This study searches for the biaxial strain in the (100) plane that brings the in-plane stress of TiSi2O6 (C222) to −1.7 GPa, to within 0.4 GPa, using PET-MAD-S 1.6+D3(BJ) calculations in UPET. Only the settings -2.4, -1.2, +1.2 and +2.4 % were available for the runs.

The first run, at +1.2 %, gives 1.8 GPa.

At this point the result is too high. It is known that more stretching needs more tensile stress. This points the search toward −1.2 %, where the value is −1.8 GPa.

The value is close enough to the target, and the search ends after two runs.

Interpolation between the calculated runs gives about −1.13 % as the setting for exactly −1.7 GPa.